The question is which of 12 crystals of space group Cm has an estimated Vickers hardness of 5.2 GPa, within 0.5 GPa. It is answered by calculating the estimated Vickers hardness of the candidates one by one, with PET-OMAD-S+D3(BJ) in UPET.

From earlier calculations, the bulk modulus is already available for every candidate. These values are shown below.

| candidate | bulk modulus (GPa) |
|---|---|
| AlGaInP3 | 79.77 |
| AlGaIn3As5 | 63.14 |
| AlGaInAs3 | 66.14 |
| Ga6SbAsP4 | 75.21 |
| AlGaInSb3 | 51.95 |
| Ge3C5 | 207.36 |
| AlGa5N6 | 192.56 |
| Al4GaP5 | 86.98 |
| Ga5SbAs4 | 65.36 |
| Al2GaIn3Sb6 | 49.53 |
| AlGaInN3 | 174.00 |
| Al4Ga2AsP5 | 83.71 |

In earlier results for crystals of space group Cm, crystals with a higher bulk modulus mostly showed a higher estimated Vickers hardness. Candidates are therefore picked with this trend in mind.

To begin with, the estimated Vickers hardness of AlGaInSb3 is calculated. It is 3.6 GPa. This result is too low, so a crystal with a higher bulk modulus is chosen next: Ga5SbAs4, whose bulk modulus is 65.36 GPa. It gives 5.5 GPa. This crystal is therefore the one that was looked for, and the search is complete.